# Selecting among crystals of space group Pmn2_1 by formation energy

Which of 8 crystals of space group Pmn2_1 has a formation energy of -0.4000 eV/atom, within 0.0100 eV/atom? To answer this, the formation energy is calculated for one candidate at a time with WC in GPAW.

Each candidate is listed below together with its mean atomic mass, which is already known.

| candidate | mean atomic mass (u) |
|---|---|
| FeTeSe | 87.5 |
| OsTeSe | 132.3 |
| CdPbS2 | 95.9 |
| CdPbTe2 | 143.7 |
| Cd2TeS | 96.1 |
| Cd2SeS | 84.0 |
| CdPbSe2 | 119.4 |
| MgZnO2 | 30.4 |

In earlier results for crystals of space group Pmn2_1, a higher formation energy was mostly found where the mean atomic mass was higher. This relation, limited to crystals of space group Pmn2_1, is used to select candidates.

The first calculation, for OsTeSe, yields -0.1542 eV/atom.

Too high, so the search moves to a lower mean atomic mass. Cd2TeS, at 96.1 u, yields -0.4822 eV/atom.

The result is below the target, which points to a crystal with a higher mean atomic mass. CdPbSe2, whose mean atomic mass is 119.4 u, gives -0.4597 eV/atom.

The search ends here without a result. By the rule applied and the data gathered, the mean atomic mass of the wanted crystal ought to lie between 119.4 u and 132.3 u. No remaining candidate has a value in this window. The closest approach was -0.4597 eV/atom, for CdPbSe2.